The aim was to find the biaxial strain in the (100) plane for which InCuSe2 (I-42d) has a density of 5.75 g/cm³, to a tolerance of 0.01 g/cm³. Calculations were carried out with PBEsol in VASP. Runs are available at 0, +0.8, +1.6 and +2.4 % and at no other settings.

The first calculation, at 0 %, gave 5.79 g/cm³. The value obtained so far was too high. Since stretching a crystal usually lowers its density, the next run used +0.8 %, which gave 5.76 g/cm³. With this value inside the tolerance, the search was concluded.